The question here is at which biaxial strain in the (0001) plane the mean nearest-neighbour distance of SiSn (P-6m2) reaches 2.4598 Å, within 0.0008 Å. We answer it with GFN1-xTB calculations in tblite. You can choose from -2.4, -1.6, -0.8 and 0 %. Other settings cannot be run.

Our first setting is 0 %, which gives 2.4753 Å. The current result is too high. It is known that stretching a crystal usually moves its atoms apart, so the search continues with −0.8 %. This gives 2.4704 Å.

The last two results, joined by a straight line, point to about −2.53 %. Running at the nearest available setting, −2.4 %, gives 2.4598 Å. That is close enough to 2.4598 Å, and the search ends after three runs.